The question is which of 14 films with (10-10) faces has a surface energy of 1.3 J/m², within 0.1 J/m². The surface energy is calculated with MACE-MPA-0 in MACE, one candidate at a time.

Below is the mean nearest-neighbour distance of each candidate, taken from earlier calculations.

```
candidate       crystal structure    film  mean nearest-neighbour distance (Å)
TiMoN2(10-10)               P-3m1   7.4 Å                                 2.08
Al3Ni2(10-10)               P-3m1  10.5 Å                                 2.41
Ag2O(10-10)             CdI2 type  11.1 Å                                 2.27
HfNi2Sb(10-10)           P6_3/mmc   7.2 Å                                 2.48
Al2Si(10-10)            CdI2 type  17.2 Å                                 2.67
AuPt(10-10)                  R-3m   5.8 Å                                 2.75
Nb2C(10-10)             CdI2 type  13.5 Å                                 2.17
Ba2Sr7(10-10)               P-3m1  11.6 Å                                 4.13
AuSn(10-10)             NiAs type   3.8 Å                                 2.82
PtBi2(10-10)                 P31m  17.3 Å                                 2.78
NiAu(10-10)                  R-3m   4.9 Å                                 2.52
NbMnC2(10-10)            P6_3/mmc   7.3 Å                                 1.93
CoNiTe4(10-10)              P-3m1  10.0 Å                                 2.52
WMoGe2(10-10)               P-3m1  10.9 Å                                 2.55
```

The choice of candidates rests on earlier results for films with (10-10) faces: those with a larger mean nearest-neighbour distance mostly have a lower surface energy.

1. The search begins with Al2Si(10-10), whose surface energy is 0.7 J/m².
2. Too low. I moved to a smaller mean nearest-neighbour distance with Ag2O(10-10) (2.27 Å), which gives 0.8 J/m².
3. Below the target. NbMnC2(10-10) has a smaller mean nearest-neighbour distance, 1.93 Å, and gives 1.2 J/m².

This is the crystal in question. The search is finished after three runs.